# Finding the pressure that gives ZrTiPb2O6 (P4/mmm) a chosen lattice parameter a

Sought: the pressure at which ZrTiPb2O6 (P4/mmm) has a lattice parameter a of 4.045 Å, within 0.004 Å. Calculations with SevenNet-0 in SevenNet. Runs are possible only at 0, 3, 6, 9 and 12 GPa.

Starting at 0 GPa, the result is 4.116 Å. It is known that pressure usually shortens the lattice parameters. With the value too high, this favours 6 GPa, which gives 4.069 Å. A straight line through the last two results points to about 9.1 GPa. The nearest setting, 9 GPa, gives 4.048 Å. That matches 4.045 Å within tolerance, and the search stops here, after three runs.